# The pressure at which Cs2InAgBr6 (Fm-3m) reaches the wanted maximum zone-centre phonon frequency without LO shift

For Cs2InAgBr6 (Fm-3m), we want a maximum zone-centre phonon frequency without LO shift of 195.0 cm⁻¹ (within 3.0 cm⁻¹) and ask which pressure gives it. Calculations with PET-MAD-S 1.6 in UPET were used to find out. Only the settings 0, 1.5, 3, 4.5 and 6 GPa were possible for the runs.

We started at 0 GPa and got 169.8 cm⁻¹. The value from the first run, at the extreme setting, was too low. With only one direction left to go, we moved on to 3 GPa. This run gave 202.6 cm⁻¹. Since the results at 0 GPa and 3 GPa are on either side of the target, the next run is at 1.5 GPa, in between. It gives 187.9 cm⁻¹. The target of 195.0 cm⁻¹ lies between the results for 1.5 GPa and 3 GPa, which are neighbouring settings, but neither result is within the tolerance. The closest one is 1.5 GPa with 187.9 cm⁻¹. A straight line between the two results would reach the target at about 2.2 GPa.